# Matching a chosen formation energy within crystals with the rock-salt structure

Aim: find among 8 crystals with the rock-salt structure one whose formation energy is -0.59 eV/atom, within 0.05 eV/atom. Candidates are run one by one with PW91 in Quantum ESPRESSO.

For each candidate, the volume per atom from previous calculations is listed below.

| candidate | volume per atom (Å³) |
|---|---|
| NbN | 10.802 |
| PbSe | 29.849 |
| PbTe | 35.221 |
| GeTe | 27.190 |
| ZrN | 12.123 |
| TiN | 9.575 |
| PbS | 26.965 |
| TaN | 10.771 |

Previous results suggest that, for crystals with the rock-salt structure, the formation energy is mostly higher where the volume per atom is larger. Candidates are picked with this in mind.

First up is NbN, which gives -1.03 eV/atom.

The value falls short, so we pick ZrN, with a larger volume per atom of 12.123 Å³. Result: -1.79 eV/atom.

Against expectation, ZrN lands further from the target. Volume per atom is evidently not the only factor, and the search continues. As the result is below the target, the next candidate should have a larger volume per atom. PbTe, at 35.221 Å³, comes out at -0.42 eV/atom.

The last two results, joined by a straight line, point to a volume per atom of about 32.355 Å³. Running PbSe (29.849 Å³), the nearest remaining, gives -0.58 eV/atom.

This is the crystal we were looking for, so the search stops here.